# Finding the strain along [100] under uniaxial stress that gives CuAgS (Cmcm) the wanted transverse strain

For CuAgS (Cmcm), I'm looking for the strain along [100] under uniaxial stress that gives a transverse strain of 1.36 % ± 0.10 %, using PET-OMAD-S in UPET. Calculations were possible at -2.4, -1.2, +1.2 and +2.4 %, and at no other settings.

Run 1 at +1.2 % comes out at −0.49 %.

The value so far is too low. Since a crystal that is stretched in one direction usually shrinks across it, the next run goes to −2.4 %, which gives 1.36 %. That meets the target of 1.36 % within the tolerance. The search is finished.